# Locating a required minimum direct gap among crystals that contain scandium

Among 8 crystals that contain scandium, a crystal with a minimum direct gap of 1.51 eV, within 0.05 eV, is sought. Candidates are calculated one after another with RPBE, using PySCF. The geometries were not optimized with the present method. They had been relaxed with PBEsol in advance.

The following table lists the candidates with their previously known mean atomic mass.

```
candidate,structure,mean atomic mass (u)
ScBiO3,R3c,60
ScAlN2,P4/mmm,25
Sc3InN4,Cmmm,38
Sc5AlN6,P2/m,28
Sc3AlN4,Cmmm,27
Sc3GaN4,Cmmm,33
Sc5GaN6,P2/m,32
Sc5InN6,P2/m,35
```

Among crystals that contain scandium, earlier results indicate that a higher mean atomic mass mostly goes with a larger minimum direct gap. The search uses this as a guide.

The first crystal taken up is Sc5GaN6, and its minimum direct gap is found to be 0.35 eV. This is below the target, so a crystal with a higher mean atomic mass is taken next. The choice is Sc3InN4, whose mean atomic mass is 38 u, and it gives 0.82 eV. As the value is too low, a candidate with a higher mean atomic mass is selected, namely ScBiO3, with 60 u. Its result is 3.19 eV. The search was closed after three runs. The range in which the sought mean atomic mass should lie, 38 u to 60 u, was inferred from the accumulated results and the guiding rule. No untried candidate falls within it. The closest result was 0.82 eV, obtained for Sc3InN4.